For BeF2 (P3_121), the share of Be replaced by Li required to bring the gap between filled and empty levels to 0.40 eV, within 0.04 eV, was established by a series of r2SCANh calculations with the unnamed plane-wave code. Prior to these calculations, all structures were relaxed at the PBE level. The available settings are restricted to 0, 5.56, 11.11 and 16.67 %.

The first calculation, performed at 5.56 %, yielded 0.49 eV. A second run at 16.67 % was made to determine the direction, since the first value was too high. It yielded 0.00 eV. With the target between the values obtained at 5.56 % and 16.67 %, the setting 11.11 % was tried next, giving 0.40 eV. This result agrees with the target within the tolerance, so that no further runs were required.